Strain along [001] under uniaxial stress as a means of setting the minimum direct gap of BaO2 (I4/mmm)

For BaO2 (I4/mmm), the strain along [001] under uniaxial stress is sought that yields a minimum direct gap of 4.731 eV, with a tolerance of 0.004 eV. Answers are obtained from revPBE0 calculations carried out with the unnamed plane-wave code. The crystal structures were relaxed beforehand with r2SCAN. In the present work, only the settings -0.75, 0, +0.75 and +1.5 % were accessible to calculation.

At 0 %, the first result is 4.674 eV. The value lies below the target. To establish the direction of change, a second run at +0.75 % is made, giving 4.702 eV.

A linear estimate based on the last two runs places the target near +1.53 %. The closest available setting is +1.5 %, which yields 4.730 eV. With this result inside the tolerance, the search is complete after three runs in total.